Task: find the share of In replaced by Ga that brings the mean nearest-neighbour distance of Y2Sc2In3N7 (Imm2) to 2.2471 Å (tolerance 0.0100 Å). Method: PET-OMat-S, program: UPET 0.3.1. Runs can be carried out at 0, 33.3, 66.7 and 100 % and at no other setting.

A first calculation at 66.7 % returns 2.2239 Å.

The value is too low, and the direction is not yet known. A second run at 33.3 % gives 2.2777 Å.

Between 33.3 % and 66.7 % there is no further setting, and the target 2.2471 Å falls between their results. Neither is within the tolerance. The best available setting is 66.7 %, which gives 2.2239 Å. Interpolating linearly gives an estimate of about 52 %.